## Screening of crystals of space group R3m that contain carbon by longitudinal speed of sound

This entry records a search among 13 crystals of space group R3m that contain carbon for one with a longitudinal speed of sound of 5.1 km/s, to within 0.1 km/s. Candidates are calculated one after another using SevenNet-0 in SevenNet 0.13.0. For all candidates, the mean atomic mass is available in advance. The values are as follows.

```
candidate   mean atomic mass (u)
Si3PbC4                    42.44
HfVWC2                     87.46
Si7GeC8                    22.83
HfTaSiC                    99.88
TiTaSiC                    67.23
LaLuCO                     85.47
Hf5AlSiC3                  98.36
ZrTaSiC                    78.07
TiMo2Si2C5                 35.60
ZrHf2CN                    94.84
Si2Sn2C                    61.12
In2CS                      68.43
ZrHfSeC                    90.17
```

In earlier work on crystals of space group R3m that contain carbon, crystals with a higher mean atomic mass have mostly shown a lower longitudinal speed of sound. The next candidate is chosen with this in mind. Starting with ZrHf2CN, the result was 4.9 km/s. As the value is too low, the search moved to a lower mean atomic mass, choosing ZrHfSeC (90.17 u). The calculation gave 5.1 km/s. This identifies the crystal in question, and no further candidates were examined.